For GeSnO4 (Cmmm) I look for the strain along [100] under uniaxial stress that brings the minimum direct gap to 0.587 eV, give or take 0.007 eV, using PBE in GPAW. My calculations are restricted to -0.8, 0, +0.8 and +1.6 %, so the answer has to come from those runs.

First run at -0.8 %: 0.680 eV. My first run was at one end of the range of settings, and its value came out too high. That leaves only settings on one side, so I ran +0.8 % next. It gives 0.585 eV. That is inside the tolerance, and I need no further runs.